Calculations with HSE06 in the unnamed plane-wave code are used to find the strain along [11-20] under uniaxial stress at which the transverse strain of WO3 (P6/mmm) equals 0.327 % to within 0.030 %. Only the settings -2.4, -1.2, +1.2 and +2.4 % were available for the runs.

Starting at +1.2 %, the calculation gives -0.168 %.

It is known that a crystal that is stretched in one direction usually shrinks across it. With the present value too low, the next run therefore uses -1.2 %, which yields 0.168 %.

A straight line through the last two runs reaches the target at about -2.3 %. The nearest available setting is -2.4 %, and it gives 0.338 %.

This meets the target: at -2.4 %, the result is 0.338 %, reached after three runs.